Finding a target effective electron mass among crystals of space group R3m

Among 11 crystals of space group R3m, which one comes to an effective electron mass of 0.641 mₑ, within 0.020 mₑ? To find out, rev-vdW-DF2 calculations are run in VASP, one crystal at a time.

The band gap of each candidate is known from earlier calculations:

```
candidate,band gap (eV)
VPb3PO8,3.1
GaBAsP,0.7
NbPb3PO8,2.8
TaPb3PO8,2.8
AlInO3,2.1
Ga2SeS,1.0
Ge4SeS3,0.3
ZnSn3O4,1.2
MoTe2,0.7
MgPbSe2,1.4
AgPO3,1.2
```

For crystals of space group R3m, earlier results suggest that band gap and effective electron mass rise together: a larger band gap usually means a larger effective electron mass. This is how the candidates are chosen.

Candidate 1 is VPb3PO8. The calculation gives 1.229 mₑ.

Since the value lies above the target, we take ZnSn3O4, whose band gap is smaller at 1.2 eV. Its result is 0.642 mₑ.

This crystal is the one that was looked for, so the search stops here.